Here we search for one setting. What thickness of a film with (110) faces brings the work function of TaVC2 (P4/mmm) to 3.69 eV? We accept any result within 0.02 eV. The runs use VASP with PBEsol. All structures had already been relaxed with PBE. The calculations here used those structures. The answer must come from the settings we can actually run. Those are 4.4, 6.5, 8.7 and 10.9 Å, and only those.

First try: 8.7 Å. This gives 3.93 eV. Too high. We need a second point to see which way the value moves. At 10.9 Å it is 3.99 eV.

That step made things worse. We switch to the other side and test 6.5 Å. It returns 3.88 eV. Right direction, too small a step. We continue to 4.4 Å. There the value is 3.69 eV. The result lies within the tolerance. The search is over after four runs.